I looked for the biaxial strain in the (0001) plane at which the density of SiO2 (P3_121) hits 2.275 g/cm³ (tolerance 0.007 g/cm³), using Tersoff in LAMMPS 22 Jul 2025. Runs are only available at 0, +1.5, +3 and +4.5 %.

The first run, at 0 %, gives 2.421 g/cm³. The value is too high, and since stretching a crystal usually lowers its density, the next run uses +1.5 %. It gives 2.387 g/cm³. Right direction, but not far enough, so next is +3 %: 2.357 g/cm³. Not far enough yet. Going further, to +4.5 %, gives 2.276 g/cm³. That meets the target of 2.275 g/cm³ within the tolerance, so no further runs are needed.